## Targeting a prescribed in-plane stress of Ga5In3Te3Se5 (P3m1) via the biaxial strain in the (0001) plane

We determine the biaxial strain in the (0001) plane at which the in-plane stress of Ga5In3Te3Se5 (P3m1) reaches -2.67 GPa within 0.20 GPa, using PET-OMat-S+D3(BJ) calculations in UPET 0.3.1. Calculations are available only at the following settings: -3, -1.5, +1.5 and +3 %.

An initial run at -1.5 % gives -1.23 GPa. The current value is too high. Since more stretching needs more tensile stress, the next run uses -3 % and gives -2.56 GPa. This lies within the tolerance, and the search ends.